## Which strain along [100] under uniaxial stress gives Ti3GeO8 (C2) the right density

We want to find the strain along [100] under uniaxial stress at which Ti3GeO8 (C2) has a density of 2.201 g/cm³, give or take 0.007 g/cm³. To get there, we run PBE in CP2K 2026.2. Keep in mind that the choices are -3.6, -2.4, -1.2 and 0 %. We can't do a run at any other setting.

Starting at 0 %, we get 2.107 g/cm³. We know that stretching a crystal usually lowers its density. With the current value too low, the sensible next step is -2.4 %, and that gives 2.187 g/cm³. We're getting closer, but we need to go further. At -3.6 % we get 2.221 g/cm³. We end up between -3.6 % and -2.4 %, two adjacent settings whose results straddle 2.201 g/cm³. Neither is close enough. If we pick the nearer, that's -2.4 % at 2.187 g/cm³, and a straight line between the two results crosses the target at around -2.9 %.